This search determines the share of Ga replaced by Ge that brings the lattice parameter a of GaP (zinc blende) to 5.4507 Å, within 0.0020 Å. Calculations use r2SCAN and are performed in VASP. Runs are available only at the following settings: 0, 6.25, 12.5 and 25 %.

The initial calculation at 6.25 % yields 5.4560 Å. This is above the target. One run does not show in which direction to move, so a second run is made at 0 %. It gives 5.4502 Å. The search is terminated: the tolerance is satisfied after two runs.